This search runs through 9 crystals of space group P-4m2 one at a time, calculating the maximum zone-centre phonon frequency without LO shift with PET-MAD-S 1.6 in UPET 0.3.1, until one gives 225 cm⁻¹ within 20 cm⁻¹.

The candidates and their known mean atomic masses:

```
candidate     mean atomic mass (u)
ZrHfN2F2                        56
RbGaCuAs2                       74
Cs2Pb2Br3Cl3                   103
Zn2HgSn3P6                      73
Al2SbP                          52
ZrSiC2                          36
AlInBi2                        140
Co2BrN                          53
Al3Cu3N2F6                      30
```

Previous results on crystals of space group P-4m2 indicate that the maximum zone-centre phonon frequency without LO shift is mostly lower when the mean atomic mass is higher. This trend directs the search.

For Zn2HgSn3P6, the first candidate, the maximum zone-centre phonon frequency without LO shift is 348 cm⁻¹.

This is too high, so the next candidate has a higher mean atomic mass: Cs2Pb2Br3Cl3, with 103 u. It gives 217 cm⁻¹.

This crystal is the one sought, and the search stops after two runs.